At which pressure does TiC (rock salt) have a volume per atom of 9.97 Å³? A deviation of up to 0.02 Å³ is accepted. The search uses MACE-MPA-0 calculations run in MACE. The set of accessible settings is limited to 0, 3, 6 and 9 GPa.

The first setting is 9 GPa. It yields 9.86 Å³. Status: the value is too low. Known relation: pressure lowers the volume per atom. Next setting: 3 GPa. Result: 10.06 Å³. A straight line through the last two runs reaches the target at about 5.7 GPa. The nearest available setting is 6 GPa. It gives 9.96 Å³. This matches the target of 9.97 Å³ closely enough. The search ends.